Goal: find the share of Ru replaced by Al at which ScRu (CsCl type) has a longitudinal speed of sound of 5.71 km/s within 0.06 km/s, using PBEsol calculations in the unnamed code. Runs are possible only at 0, 25, 50 and 75 %.

With 0 % as the starting point, the value is 5.53 km/s. With the first run at a limit of the range and its value too low, the remaining choices all lie on one side. The run at 25 % yields 5.84 km/s. Outcome: no setting qualifies. The target, 5.71 km/s, sits between the results for the adjacent settings 0 % and 25 %, and both miss the tolerance. Best is 25 %, at 5.84 km/s. A linear estimate places the target near 15 %.